The question addressed here is at which biaxial strain in the (001) plane the minimum direct gap of SrCaSi (Pnma) comes to 0.74 eV, allowing a deviation of 0.01 eV. Calculations with r2SCAN, run in GPAW 26.7.0, are used to answer it. Calculations in this data set can be run only at -1, 0, +1 and +2 %, and no intermediate settings are available.

The initial run is made at 0 % and gives 0.71 eV.

Because the value falls short of the target and the right direction cannot be told from a single run, a second run is placed at -1 %, with the result 0.68 eV.

A straight line through the last two runs reaches the target at about +1.0 %. The nearest available setting is +1 %, and the run there gives 0.74 eV.

This meets the target of 0.74 eV within the tolerance, and the search stopped after three runs in total.

The runs described above are summarised in the table that follows, listed in the order in which they were run.

| strain (%) | minimum direct gap (eV) |
|---|---|
| 0 | 0.71 |
| -1 | 0.68 |
| 1 | 0.74 |